**LaNi2Si3 (P6/mmm): finding the biaxial strain in the (0001) plane that gives a chosen mean nearest-neighbour distance**

This section determines the biaxial strain in the (0001) plane at which LaNi2Si3 (P6/mmm) attains a mean nearest-neighbour distance of 2.5275 Å, with a tolerance of 0.0005 Å. All runs use PBEsol in GPAW. The settings open to calculation are 0, +0.8, +1.6 and +2.4 %.

We begin at 0 %. The result is 2.5208 Å.
The value so far is too low. It is known that stretching a crystal usually moves its atoms apart. The next setting is therefore +1.6 %, on the side this points to. It gives 2.5278 Å.
With this result the target is met within the tolerance. In total the search took two runs.
Interpolation puts the setting for exactly 2.5275 Å at about +1.531 %.